Finding a crystal with a target in-plane Young's modulus among sheets that contain zirconium

Suppose we need a crystal with an in-plane Young's modulus of 75 N/m, within 1 N/m, and we have 9 sheets that contain zirconium to choose from. The in-plane Young's modulus is calculated with MACE-MPA-0 in MACE, one candidate at a time. The table below lists the mean nearest-neighbour distance of all candidates, taken from calculations done earlier.

| candidate | mean nearest-neighbour distance (Å) |
|---|---|
| Zr2VWS8 | 2.4455 |
| ZrSnTe4 | 2.9385 |
| ZrVS4 | 2.4273 |
| ZrWS4 | 2.4657 |
| ZrHfTe2SeS | 2.7010 |
| ZrSnSe4 | 2.7248 |
| ZrSnS4 | 2.5872 |
| ZrS2 | 2.5777 |
| ZrSe2 | 2.7179 |

Earlier results for sheets that contain zirconium show that those with a larger mean nearest-neighbour distance mostly have a lower in-plane Young's modulus, and we can use this to guide our choice. The first candidate is ZrSe2, and the calculation gives an in-plane Young's modulus of 60 N/m. Since the result is too low, the next candidate should have a smaller mean nearest-neighbour distance. ZrS2, at 2.5777 Å, gives 71 N/m. The result is too low. Following our rule, we turn to ZrWS4, which has a smaller mean nearest-neighbour distance of 2.4657 Å, and obtain 74 N/m. That is close enough to 75 N/m, which makes this crystal the one we wanted. We needed three runs to find it.